## Solving for the biaxial strain in the (001) plane at which KF (rock salt) reaches a target mean nearest-neighbour distance

At which biaxial strain in the (001) plane does the mean nearest-neighbour distance of KF (rock salt) come to 2.6503 Å, within 0.0010 Å? We answer this with r2SCAN calculations in VASP. The available settings are 0, +0.8, +1.6 and +2.4 %. No others can be used.

A run at +1.6 % comes first. It returns 2.6433 Å. The value lies below the target. The direction is not yet known. So we try +0.8 %, which gives 2.6506 Å. That lies within the tolerance. The search took two runs.